Which of these 12 crystals that contain silicon has a minimum direct gap of 0.6 eV, within 0.1 eV? We find out by running PW91 in VASP 6.6.1 on one candidate at a time. Here is the volume per atom for each candidate, taken from earlier calculations.

\begin{tabular}{lr}
\hline
candidate & volume per atom (Å³) \\
\hline
Si5GeN8 (F-43m) & 8.710 \\
Si2SnO6 (C2) & 14.889 \\
MgSiO3 (R-3) & 9.025 \\
SiC (P3m1) & 10.503 \\
ZrSi3O8 (P2/m) & 9.228 \\
Ca2TiSiO6 (Fm-3m) & 10.452 \\
Si6GeSn (R3m) & 22.558 \\
Si3Ge (P3m1) & 21.231 \\
TiSi3O8 (P2/m) & 8.674 \\
Si3Ge4Sn (P-4m2) & 23.921 \\
SiGe3O8 (P2/m) & 9.394 \\
SiGe (Pmna) & 22.108 \\
\hline
\end{tabular}

Earlier results for crystals that contain silicon show that those with a larger volume per atom mostly have a smaller minimum direct gap. We use that to pick which candidate to try.

1. We begin with TiSi3O8 and get 1.2 eV.
2. Since we're above the target, we try SiC, with its larger volume per atom of 10.503 Å³. It gives 2.9 eV.
3. The result for SiC moves away from the target, against the rule of thumb, so volume per atom is not all that matters. We keep searching. Since we're above the target, we try Si3Ge, with its larger volume per atom of 21.231 Å³. It gives 0.6 eV.

That is the one we want, so we stop the search after three runs.